For BaSrTi2O6 (P4/mmm), the question is which strain along [100] under uniaxial stress gives a volume per atom of 13.09 Å³, with a tolerance of 0.02 Å³. The runs use RPBE in SIESTA. Calculations are available only at -2.4, -1.2, 0, +1.2 and +2.4 %.

The first run, at 0 %, gives 12.91 Å³. The value found up to this point is too low. Stretching a crystal usually gives it more volume, so the search moves to +1.2 %, where the result is 12.99 Å³. The last two runs, joined by a straight line, point to about +2.7 %. The nearest setting on offer is +2.4 %. It gives 13.09 Å³. The target is reached within the tolerance, and the search finishes here.

Each of the runs described so far appears in the table below, in the order in which it was carried out.

| strain (%) | volume per atom (Å³) |
|---|---|
| 0 | 12.91 |
| 1.2 | 12.99 |
| 2.4 | 13.09 |